Which of 11 crystals that contain scandium has a band gap of 1.50 eV, within 0.06 eV? The band gap is calculated for one candidate at a time with PBEsol in VASP. For each candidate, earlier calculations provide the mean nearest-neighbour distance:

\begin{tabular}{lrr}
\hline
candidate & structure & mean nearest-neighbour distance (Å) \\
\hline
YSc3Al2N6 & Pmm2 & 2.138 \\
YScInN3 & I4mm & 2.257 \\
ScGa2Cu3O6 & C2/m & 1.885 \\
ScAlCu2O4 & P-3m1 & 1.878 \\
YSc3Ga3In2Sb9 & P31m & 2.879 \\
ScCl2 & fluorite & 2.713 \\
Sc3ZnC & Pm-3m & 2.416 \\
Sc2Ga2As3N & I4/mmm & 2.343 \\
Sc2AlN3 & R3 & 2.007 \\
Ba2ScTaO6 & Pmm2 & 2.155 \\
Sc5InN6 & P-3m1 & 2.243 \\
\hline
\end{tabular}

Since earlier results for crystals that contain scandium show a smaller band gap mostly where the mean nearest-neighbour distance is larger, the candidates are chosen with this in mind. For YSc3Ga3In2Sb9, the first candidate, the result is 0.00 eV. For Ba2ScTaO6, chosen for its smaller mean nearest-neighbour distance of 2.155 Å after a result that was too low, the calculation gives 1.15 eV. Linear estimate from the last two results: a mean nearest-neighbour distance of about 1.935 Å. Nearest among those left is ScGa2Cu3O6 with 1.885 Å. Its result is 1.46 eV. This is the crystal that was looked for, and the search ends here.